For PbTiO3 (P4mm), the biaxial strain in the (110) plane giving a volume per atom of 13.077 Å³ within 0.030 Å³ is located with PET-MAD-S 1.6 calculations in UPET. The settings available for runs are limited to -1.6, -0.8, 0, +0.8 and +1.6 %.

At +0.8 %, a value of 13.238 Å³ is obtained. It is known that stretching a crystal usually gives it more volume. With the current value too high, 0 % was therefore chosen next, and 13.069 Å³ was obtained. This result lies within the tolerance of the target value, so no further runs were made.